## Selecting among crystals of space group Cm a crystal with a chosen effective electron mass

In this example we ask which of 10 crystals of space group Cm has an effective electron mass of 0.380 mₑ, within 0.010 mₑ. The effective electron mass is calculated for one candidate at a time, using PBEsol in SIESTA 5.4.2. Earlier calculations have already given the band gap of every candidate. These values are collected in the following table.

| candidate | band gap (eV) |
|---|---|
| Mg3ZnCd2Se3S3 | 1.724 |
| Ba2SrTi3O9 | 2.022 |
| Zn2Cd2HgSeS4 | 0.928 |
| Al2Ga3InN6 | 1.872 |
| AlGa2N3 | 2.648 |
| Zn5CdTeSeS4 | 1.003 |
| MgZnSi2O6 | 3.523 |
| ScGaInN3 | 1.544 |
| CdHgSn2Te4 | 0.430 |
| Al2InN3 | 1.758 |

Among crystals of space group Cm, a larger band gap has mostly gone together with a larger effective electron mass in earlier results. This helps us decide which candidate to try next.

We begin with AlGa2N3. Its effective electron mass comes out as 0.219 mₑ. Since the value is too low, the next candidate should have a larger band gap. We take MgZnSi2O6 (3.523 eV) and find 0.383 mₑ. Its value matches the target of 0.380 mₑ within the tolerance, so this crystal is the one we sought.